Which of these 10 crystals of three elements has a Debye temperature of 392 K, to within 20 K? We work through them one at a time with MACE-MPA-0 in MACE 0.3.16. The table below lists the mean atomic mass of each candidate, which is already known.

| candidate | structure | mean atomic mass (u) |
|---|---|---|
| NiRuBi2 | P-3m1 | 144 |
| FeCoNi6 | Pmm2 | 58 |
| MnReSb8 | P1 | 122 |
| ZrTi3N4 | Pm-3m | 36 |
| Ni2SiGe | P2_1/c | 55 |
| SrCa2Te3 | C2/m | 92 |
| NiPt3Si4 | I4mm | 95 |
| Fe2CoRh | Heusler | 68 |
| Hf3WO8 | Cmmm | 71 |
| CrMoP2 | P-6m2 | 52 |

Among crystals of three elements, a higher mean atomic mass mostly goes with a lower Debye temperature, according to earlier results. This tells us where to look first. We start with Ni2SiGe, which gives 427 K. Above target, so we go to Fe2CoRh, whose mean atomic mass is higher at 68 u. Result: 443 K. The result for Fe2CoRh moved away from the target, against the rule of thumb, so the mean atomic mass is not all that counts. We carry on with the search. To bring the value down we choose a higher mean atomic mass: Hf3WO8 has 71 u and gives 404 K. The result lies within the tolerance, so this crystal is the one we wanted.